The question is which of 14 crystals that contain silicon has a minimum direct gap of 4.8 eV, within 0.2 eV. The minimum direct gap is calculated with PBE in GPAW 26.7.0 with local orbitals, one candidate at a time. Before these calculations, the structures had been relaxed with a different method, r2SCAN.

The mean atomic mass of each candidate, known in advance, is listed here.

```
candidate       mean atomic mass (u)
Si3Ge (R3m)                       39
Si2GeO6 (C222)                    25
Si2Sn2SO7 (Cm)                    36
Hf2Si2SO7 (Cm)                    46
YInSi2O7 (C2)                     34
SiGe2 (P3m1)                      58
YScSi2O7 (C2)                     27
SiGe3 (Imm2)                      61
Si3Ge (Pmn2_1)                    39
Y2SiGeO7 (Cm)                     36
Zr2Si2SO7 (Cm)                    32
Si7Ge3 (Imm2)                     41
Si3GeO8 (P3)                      24
SrGaSiH (P3m1)                    47
```

Looking at earlier results for crystals that contain silicon, the ones with a higher mean atomic mass mostly show a smaller minimum direct gap, so the mean atomic mass serves as a guide in the choice.

For YInSi2O7, the first one tried, the minimum direct gap is 3.7 eV. That is too low, so the next candidate should have a lower mean atomic mass: Si2GeO6, with 25 u. It gives 4.8 eV. So this crystal is the one, found after two runs.